# Which biaxial strain in the (0001) plane gives GeSn4Se5S5 (P3m1) the wanted volume per atom

For GeSn4Se5S5 (P3m1), the biaxial strain in the (0001) plane is varied until the volume per atom reaches 22.53 Å³, within 0.06 Å³. Each value comes from PBE+D3(BJ) in GPAW. Only the settings -4.5, -3, -1.5 and 0 % are available for runs.

The first run, at 0 %, gives 23.26 Å³.

Stretching a crystal usually gives it more volume. With the value so far too high, the search continues at -3 %, which yields 22.50 Å³.

This meets the target of 22.53 Å³ within tolerance, and the search ends after two runs in total.